**Finding a target formation energy among crystals of space group P2/c**

There are 10 crystals of space group P2/c to choose from, and the goal is a formation energy of -0.55 eV/atom within 0.09 eV/atom. Candidates are calculated in turn with MACE-MPA-0 in MACE. The mean nearest-neighbour distance of each candidate is already known from earlier calculations:

```
candidate    mean nearest-neighbour distance (Å)
TaAlO4                                     1.917
NbGeO4                                     1.943
TiMoGe4                                    2.642
TaGaO4                                     1.951
Mg3Sn3Se2S4                                2.682
NbGaO4                                     1.951
TaInO4                                     1.982
Na3BiO4                                    2.224
AgAuTe4                                    2.738
NbBiO4                                     2.019
```

Among crystals of space group P2/c, a larger mean nearest-neighbour distance has mostly gone with a higher formation energy in earlier results, so the next candidate is chosen accordingly.

1. I started with AgAuTe4 and got a formation energy of -0.10 eV/atom.
2. The result is above the target, so I moved to a crystal with a smaller mean nearest-neighbour distance, namely TiMoGe4 at 2.642 Å. It gives -0.28 eV/atom.
3. The last result lies above the target. Going to a smaller mean nearest-neighbour distance, the choice is Na3BiO4 with 2.224 Å, giving -1.51 eV/atom.

After three runs, the search ends without a match. Going by the results so far and the rule that guided the search, the crystal we want should have a mean nearest-neighbour distance between 2.224 Å and 2.642 Å, but none of the untried candidates falls in that window. The closest result was that of TiMoGe4, at -0.28 eV/atom.